Out of 11 point defects in crystals that contain mercury, we want the one with a change in volume per atom of -1.894 % within 0.100 %. The change in volume per atom comes from MACE-MPA-0+D3(BJ) calculations in MACE 0.3.16, done candidate by candidate. Before starting, it helps to have the distance to the site's neighbours of each candidate at hand. These values come from earlier calculations:

```
candidate      crystal structure                      defect  mean distance to neighbours (Å)
CdHg2Te3                      C2                    16.7% Bi                             2.81
Hg3S2Cl2                   I2_13                      25% Se                             2.68
Zn2CdHgTe2Se2                 Pm                      25% Sb                             2.98
Hg2TeSe                      R3m  Al-doped, cell of 28 atoms                             2.49
Hg5Te2Se2S                    Cm  Al-doped, cell of 30 atoms                             2.49
HgIBr                      P-4m2                      25% Te                             2.71
Cd5HgTe4Se2                 P3m1  Cl-doped, cell of 36 atoms                             2.89
Cd4Hg2SeS5                  P3m1  Al-doped, cell of 36 atoms                             2.37
CdHgS2                        Cm                    16.7% Cl                             2.79
Hg5Te3Se2                   Imm2                      20% Al                             2.55
Zn2Cd5HgSe8                 P3m1                    6.67% Sb                             2.83
```

Among point defects in crystals that contain mercury, a larger distance to the site's neighbours mostly goes with a larger change in volume per atom, according to earlier results. This tells us where to look first.

1. First up is Zn2Cd5HgSe8 with 6.67% Sb, with a result of 1.157 %.
2. Above target, so we go to Al-doped Hg2TeSe, whose distance to the site's neighbours is smaller at 2.49 Å. Result: -1.886 %.

That is close enough to -1.894 %, and this crystal is the one we were after.